The aim is to find the biaxial strain in the (100) plane that brings the volume per atom of Y2AgGe2 (P4/mbm) to 21.1 Å³, within a tolerance of 0.1 Å³. The calculations are carried out with PBEsol in CP2K. Calculations could be carried out only at the following settings: -1, 0, +1 and +2 %.

The initial run at 0 % returned 21.4 Å³.

The present result is too high, and because stretching a crystal usually gives it more volume, the appropriate side of the range is clear. The next run, at -1 %, returned 21.1 Å³. This result falls within the accepted tolerance around the target of 21.1 Å³. No further setting was tested.